This example searches 14 crystals of 5 elements for a formation energy of -0.451 eV/atom, within 0.100 eV/atom. Using VASP 6.6.1 with PBEsol, we calculate the candidates one by one.

Earlier calculations already give the mean nearest-neighbour distance of each candidate, as listed in the table below.

```json
[
  {"candidate": "BaSrTiSnO6 (P4mm)", "mean nearest-neighbour distance (Å)": 2.14},
  {"candidate": "NaLaTaRuO6 (F-43m)", "mean nearest-neighbour distance (Å)": 2.12},
  {"candidate": "Zr2Hf3TiC3N3 (P31m)", "mean nearest-neighbour distance (Å)": 2.23},
  {"candidate": "CaHfTiSnO6 (F-43m)", "mean nearest-neighbour distance (Å)": 2.12},
  {"candidate": "Sn3PbTeSe2S (Pmmm)", "mean nearest-neighbour distance (Å)": 2.95},
  {"candidate": "CsLaTiNbO6 (F-43m)", "mean nearest-neighbour distance (Å)": 2.17},
  {"candidate": "Al2GaInSbAs3 (P2_1)", "mean nearest-neighbour distance (Å)": 2.51},
  {"candidate": "BaSrHfTiO6 (Pmmm)", "mean nearest-neighbour distance (Å)": 2.16},
  {"candidate": "YSc4AlGaN7 (Cm)", "mean nearest-neighbour distance (Å)": 2.13},
  {"candidate": "MgAlInTe2S2 (C2)", "mean nearest-neighbour distance (Å)": 2.43},
  {"candidate": "HfTa2W2MoC6 (Pm)", "mean nearest-neighbour distance (Å)": 2.17},
  {"candidate": "Li2SiSnCO7 (P2_1/m)", "mean nearest-neighbour distance (Å)": 1.61},
  {"candidate": "Cs3RbLi2In2Br12 (R3m)", "mean nearest-neighbour distance (Å)": 2.90},
  {"candidate": "Li4H4SeSO10 (P1)", "mean nearest-neighbour distance (Å)": 1.47}
]
```

The choice is guided by earlier results for crystals of 5 elements. In these, a larger mean nearest-neighbour distance mostly comes with a higher formation energy. The search starts with NaLaTaRuO6, which gives -2.431 eV/atom. As the value falls short of the target, a crystal with a larger mean nearest-neighbour distance is chosen next. This is Cs3RbLi2In2Br12, at 2.90 Å, and the result is -1.536 eV/atom. Below the target: a larger mean nearest-neighbour distance is needed, and Sn3PbTeSe2S, at 2.95 Å, gives -0.420 eV/atom. This crystal therefore meets the target, and the search stops after three runs.